### Search among crystals that contain lanthanum for a given maximum atomic spin moment

Using LDA in the unnamed plane-wave code, candidates from 13 crystals that contain lanthanum are calculated one after another to find a maximum atomic spin moment of 2.02 μB, within 0.06 μB. The table below lists the volume per atom for each candidate, taken from earlier calculations.

```
candidate,volume per atom (Å³)
LaFeO3 (cubic perovskite),10.648
LaMnGe (P4/nmm),19.700
La2TiVO6 (Fm-3m),11.328
La2Mn3AuSi4 (P-4m2),16.712
La4Mn3Co5Ge4 (R3m),17.584
La2MnFeO6 (Fm-3m),10.743
La2TiMnO6 (Fm-3m),10.990
BaLaFe2O6 (Fm-3m),11.001
LaMnCoGe (R3m),17.882
La4Mn7CoGe4 (R3m),18.136
La2MnCoO6 (Fm-3m),10.604
La2CoRuO6 (Fm-3m),11.260
La2MnRuO6 (Fm-3m),11.264
```

Earlier results for crystals that contain lanthanum show that those with a larger volume per atom mostly have a smaller maximum atomic spin moment, and this guides the choice. For LaMnGe, the first candidate, the maximum atomic spin moment comes out as 1.51 μB. Since the result is below the target, the next candidate has a smaller volume per atom. The choice is La2Mn3AuSi4 (16.712 Å³), which gives 2.41 μB. According to a straight line through the last two points, a volume per atom of about 18.007 Å³ should meet the target. The closest remaining choice, LaMnCoGe at 17.882 Å³, gives 2.01 μB. This crystal is the one the search was looking for, found after three runs.